This section records a search for the biaxial strain in the (11-20) plane at which the density of Cu (hcp) equals 9.06 g/cm³ to within 0.02 g/cm³. All runs used PBE in SIESTA. The answer has to come from runs at -2.4, -1.2, 0, +1.2 and +2.4 %, as I cannot run at any other setting.

At 0 %, the first run gives 8.88 g/cm³.

So far the value is too low. Since stretching a crystal usually lowers its density, I moved to -1.2 %, which gives 8.97 g/cm³.

A straight line through the last two runs reaches the target at about -2.4 %. The nearest setting available is -2.4 %, which gives 9.06 g/cm³.

That result lies close enough to the target of 9.06 g/cm³, and the search stops after three runs.